Among 12 films with (110) faces, we searched for one with an electron affinity of 4.5 eV to within 0.1 eV. Each candidate was calculated in turn with PBEsol as implemented in VASP. Earlier calculations provide the band gap for every candidate. These values are given in the following table.

| candidate | crystal structure | film | band gap (eV) |
|---|---|---|---|
| NaCl(110) | rock salt | 7.9 Å | 4.4 |
| MgZnO2(110) | P4/mmm | 8.5 Å | 1.2 |
| PbCl2(110) | fluorite | 9.8 Å | 3.4 |
| BaTe(110) | – | 10 Å, Ba at the surface | 1.5 |
| LiAgTe(110) | half-Heusler | 4.6 Å | 1.4 |
| ZnSnSbAs(110) | – | 9 Å, As at the surface | 0.3 |
| SiTe2(110) | I-42d | 11.1 Å | 1.0 |
| SrPbTe2(110) | – | 9 Å, Pb at the surface | 0.8 |
| Ca2Ti2MnO8(110) | C2/m | 10.4 Å | 1.8 |
| SnS(110) | Pnma | 5.6 Å | 0.8 |
| Cs3I2Br(110) | P4/mmm | 6.3 Å | 3.7 |
| Ga5As2P3(110) | – | 10 Å, As at the surface | 0.7 |

Among films with (110) faces, a larger band gap mostly goes with a smaller electron affinity, according to earlier results. We use this to guide the search. We started with MgZnO2(110), which gave 3.3 eV. Since the value was below the target, we chose a crystal with a smaller band gap. The choice was ZnSnSbAs(110), at 0.3 eV, which gave 4.5 eV. It is therefore the crystal that was looked for. The search required two runs.